Which of 14 crystals that contain silicon has a volume per atom of 17.6 Å³, within 0.3 Å³? To answer this, the volume per atom is calculated for one candidate at a time with PBE+U in VASP.

Each candidate is listed below together with its mean atomic mass, which is already known.

```json
[
  {"candidate": "Gd2HgSi3", "structure": "P6/mmm", "mean atomic mass (u)": 100},
  {"candidate": "Ca3Co2Si4O14", "structure": "Cm", "mean atomic mass (u)": 25},
  {"candidate": "Gd2Mg2AlSi4", "structure": "Cmce", "mean atomic mass (u)": 56},
  {"candidate": "CaCoSi2O6", "structure": "C2/c", "mean atomic mass (u)": 25},
  {"candidate": "K2Ni3Si5O14", "structure": "P-1", "mean atomic mass (u)": 26},
  {"candidate": "Gd2Co2NiSi5", "structure": "C2/c", "mean atomic mass (u)": 63},
  {"candidate": "Eu2Cu4Si3Ge", "structure": "P4mm", "mean atomic mass (u)": 71},
  {"candidate": "SrCoSiO4", "structure": "Pnma", "mean atomic mass (u)": 34},
  {"candidate": "GdNi4Si2", "structure": "P4_2/mnm", "mean atomic mass (u)": 64},
  {"candidate": "SrCrSi2O7", "structure": "Cmcm", "mean atomic mass (u)": 28},
  {"candidate": "GdW4Si2", "structure": "Pnnm", "mean atomic mass (u)": 136},
  {"candidate": "Mn2Ag2Si2O7", "structure": "Ama2", "mean atomic mass (u)": 38},
  {"candidate": "LaCoSi2O7", "structure": "Cmme", "mean atomic mass (u)": 33},
  {"candidate": "KVSi3O9", "structure": "P-6c2", "mean atomic mass (u)": 23}
]
```

Earlier results for crystals that contain silicon show that those with a higher mean atomic mass mostly have a larger volume per atom. This trend, which holds for crystals that contain silicon, guides the choice of candidates.

The first calculation, for GdNi4Si2, yields 13.6 Å³. The result is below the target, which points to a crystal with a higher mean atomic mass. Gd2HgSi3, whose mean atomic mass is 100 u, gives 21.1 Å³. The last two results, taken on a straight line, point to a mean atomic mass of about 83 u. Of those still untried, Eu2Cu4Si3Ge (71 u) lies closest, and it gives 17.5 Å³. This is the crystal sought, as its value is close enough to 17.6 Å³.